Calculations with HSE06 in the unnamed plane-wave code are used, one candidate at a time, to find which of 12 crystals that contain ruthenium reaches a mean nearest-neighbour distance of 2.43 Å, allowing 0.03 Å.

The candidates are listed below together with their known mean atomic mass.

| candidate | structure | mean atomic mass (u) |
|---|---|---|
| PtRu2 | Immm | 132.4 |
| PtRu | CsCl type | 148.1 |
| Al5Ru | Pmmm | 39.3 |
| RuO2 | rutile | 44.4 |
| MnGaRu2 | Heusler | 81.7 |
| Ga2Ru | Fddd | 80.2 |
| Ca2LiRuO6 | I4/m | 28.4 |
| Ta2RuW | Heusler | 161.7 |
| FeCoRuGe | F-43m | 72.1 |
| Al6Co2RhRu3 | Cmmm | 57.2 |
| Al3NiCuRu | Amm2 | 50.7 |
| Al4Ni3Ru | P4/mmm | 48.1 |

The choice is guided by earlier results for crystals that contain ruthenium, in which the mean atomic mass and the mean nearest-neighbour distance mostly rise together.

The crystal MnGaRu2 comes first, and its mean nearest-neighbour distance turns out to be 2.58 Å. Since the result lies above the target, the next candidate should have a lower mean atomic mass. The crystal Al6Co2RhRu3, with 57.2 u, gives 2.51 Å. Following a straight line through the last two results, the target should lie at a mean atomic mass of about 29.2 u. The nearest candidate still available is Ca2LiRuO6, with 28.4 u, and it gives 1.98 Å. A linear estimate through the previous two points places the target at a mean atomic mass near 52.9 u. Of the untried candidates, Al3NiCuRu with 50.7 u lies closest and comes out at 2.44 Å. This result lies within the tolerance, and the crystal is the one sought.